Among 8 crystals of the NiAs type that contain tellurium, one with a Fermi velocity of 4.891 ×10⁵ m/s, within 0.100 ×10⁵ m/s, is sought. Calculations use PBE in FLEUR MaX-R8.1, one candidate per run. Crystal structures were relaxed beforehand with PBEsol. Candidates and their mean atomic mass, known beforehand:

| candidate | mean atomic mass (u) |
|---|---|
| PdTe | 117.0 |
| LuTe | 151.3 |
| CrTe | 89.8 |
| CoTe | 93.3 |
| CdTe | 120.0 |
| NiTe | 93.1 |
| ScTe | 86.3 |
| HgTe | 164.1 |

Earlier results for crystals of the NiAs type that contain tellurium mostly pair a higher mean atomic mass with a higher Fermi velocity. The next candidate is chosen on that basis.

CoTe is calculated first and gives 3.740 ×10⁵ m/s. To raise the value, CdTe (mean atomic mass 120.0 u, so higher) is tried: 4.895 ×10⁵ m/s. The result lies within the tolerance, so the search stops at this crystal.